For GaP (zinc blende), the thickness of a film with (110) faces is sought that gives a mean nearest-neighbour distance of 2.3399 Å, with a tolerance of 0.0020 Å. All runs use PET-OMAD-S in UPET. Only the settings 3.9, 7.8, 11.7 and 15.6 Å are available for the calculations.

An initial run at 3.9 Å returns 2.2835 Å. Since the result at the extreme setting was already too low, the search continues on the one remaining side with 7.8 Å, which gives 2.3277 Å.

Not far enough yet. The next setting, 15.6 Å, lies further in the same direction and returns 2.3386 Å. This meets the target of 2.3399 Å: at 15.6 Å the result is 2.3386 Å, after three runs in all.